Target: a strain normal to the plane of -2.183 % for Mn3TeO6 (R-3), within 0.200 %. Setting: biaxial strain in the (0001) plane. Method: PBE in VASP. For this, the options are -2, -1, +1 and +2 %, with nothing outside that list.

At -1 %, the first result is 1.078 %. So far the result is too high, and a crystal that is stretched in a plane usually gets thinner across it. That points to +1 %, and the run there gives -1.084 %. Drawing a straight line through the last two results puts the target near +2.0 %. We run the nearest available setting, +2 %, and get -2.143 %. That is within tolerance of the target, so the search stops here after three runs.